## Basal-plane lattice thermal conductivity at 300 K of LiAlO2 (R-3m) versus pressure: search for a target value

The aim is to find the pressure at which the basal-plane lattice thermal conductivity at 300 K of LiAlO2 (R-3m) reaches 32.58 W/(m K), within 0.40 W/(m K). Calculations with PBEsol in Quantum ESPRESSO are used. Only the settings 0, 1.5, 3 and 4.5 GPa are accessible to the calculations.

The first run, at 0 GPa, gives 29.82 W/(m K).

With the value of the first run too low at the extreme setting, the search can proceed in one direction only. It continues with 3 GPa, giving 35.15 W/(m K).

A straight line through the last two runs reaches the target at about 1.6 GPa. The nearest available setting, 1.5 GPa, gives 32.43 W/(m K).

This is within tolerance of the target, 32.58 W/(m K), and the search ends after three runs.